Search among 10 crystals of space group P4/mmm for a band gap of 0.313 eV within 0.020 eV, calculating one candidate at a time with rev-vdW-DF2 in Quantum ESPRESSO 7.5.

Formation energy for each candidate, from earlier calculations:

| candidate | formation energy (eV/atom) |
|---|---|
| Pb4Se3S | -0.5891 |
| TaNbMo2 | -0.1583 |
| Sn2TeSe | -0.3749 |
| Na4SrTe2F2 | -1.6703 |
| NaAgCl2 | -1.2542 |
| CdSiF6 | -2.3830 |
| SrLaC12 | 1.4533 |
| Li2MgHgF6 | -2.4126 |
| Pb2TeSe | -0.4660 |
| Cd4Se3S | -0.5116 |

Earlier results for crystals of space group P4/mmm show that those with a higher formation energy mostly have a smaller band gap. This guides the choice. Run 1 is TaNbMo2, with band gap at 0.000 eV. The value lies below the target, and a candidate with a lower formation energy is taken: NaAgCl2 (-1.2542 eV/atom), which gives 1.268 eV. By a straight line through the last two points, the target lies near -0.4288 eV/atom in formation energy. Pb2TeSe (-0.4660 eV/atom) is nearest and gives 0.173 eV. The last two results, joined by a straight line, reach the target at a formation energy of approximately -0.5668 eV/atom. The next candidate is therefore Pb4Se3S (-0.5891 eV/atom), giving 0.314 eV. That meets the target. The search ends with this crystal after four runs.